Biaxial strain in the (0001) plane and the minimum direct gap of Y4Zr3HfO14 (R-3m): locating a target value

The task is to find the biaxial strain in the (0001) plane at which Y4Zr3HfO14 (R-3m) has a minimum direct gap of 3.526 eV. A deviation of 0.002 eV is allowed. Each run is a calculation with r2SCAN, done in VASP 6.6.1. The runs can be done at -3, -1.5, 0, +1.5 and +3 %. No other settings are possible.

First, a run at +1.5 %. This gives 3.522 eV. The value falls short of the target. A second point is needed to see the trend. At −1.5 % we get 3.399 eV. We moved away from the target. We turn around and try +3 %. The result is 3.527 eV. This value is close enough to the target of 3.526 eV. The search stops here. Between the runs, interpolation puts the exact value of 3.526 eV at about +2.70 %.